We determine the biaxial strain in the (10-10) plane at which the mean nearest-neighbour distance of SiO2 (P6_222) reaches 1.608 Å to within 0.001 Å, using LDA calculations in SIESTA 5.4.2. Runs are available exclusively at -1, 0, +1 and +2 %, and no intermediate settings were examined.

The search begins at -1 %, where the value is 1.605 Å. The present value is too low. Because stretching a crystal usually moves its atoms apart, the appropriate next setting is +1 %, and this yields 1.611 Å. From a linear estimate through the last two points, the target should lie at roughly 0.0 %. At 0 %, the closest available setting, we obtain 1.608 Å. The result agrees with 1.608 Å to within the tolerance, so the search ends here, after three runs in total.

The runs are tabulated below in the order in which they were made.

```
strain (%),mean nearest-neighbour distance (Å)
-1,1.605
1,1.611
0,1.608
```